Among 14 films with (11-20) faces, a crystal is sought whose electron affinity is 4.47 eV, within 0.10 eV. Each candidate is calculated in turn with r2SCAN, using the unnamed plane-wave code. Values of band gap from prior calculations are available for all candidates:

| candidate | crystal structure | film | band gap (eV) |
|---|---|---|---|
| SiC2(11-20) | P3m1 | 5.9 Å | 0.6 |
| Ga2BiSb(11-20) | R3m | 4.5 Å | 1.0 |
| ScZnGaO4(11-20) | R3m | 6.5 Å | 3.3 |
| ZnCdTe2(11-20) | P3m1 | 8.8 Å | 2.2 |
| GeSn3C2(11-20) | P3m1 | 7.6 Å | 0.4 |
| Sr2ScBiO6(11-20) | R-3 | 11.6 Å | 1.6 |
| ScInN2(11-20) | P3m1 | 3.6 Å | 1.8 |
| BaSr2CaO4(11-20) | – | 8 Å, Ca at the surface | 2.4 |
| Al2SbP(11-20) | P3m1 | 6.1 Å | 0.8 |
| RbSrCO3F(11-20) | P-6m2 | 13.2 Å | 4.3 |
| MgCdSeS(11-20) | P3m1 | 8.3 Å | 2.8 |
| GaInSb2(11-20) | R3m | 8.9 Å | 0.9 |
| ZnTe(11-20) | P6_422 | 7.1 Å | 0.9 |
| KClO3(11-20) | R3m | 17.1 Å | 5.7 |

Among films with (11-20) faces, a larger band gap has in earlier results mostly gone with a smaller electron affinity. The search makes use of this.

The calculation for Ga2BiSb(11-20), the first candidate, gives an electron affinity of 3.78 eV. This is too low, so a crystal with a smaller band gap is taken next: SiC2(11-20), whose band gap is 0.6 eV. It gives 4.62 eV. A straight line through the last two results puts the target at a band gap of about 0.7 eV. Of the candidates left, Al2SbP(11-20) comes nearest (0.8 eV), and it gives 4.50 eV. With the target at 4.47 eV, this result is close enough, and the search concludes with this crystal.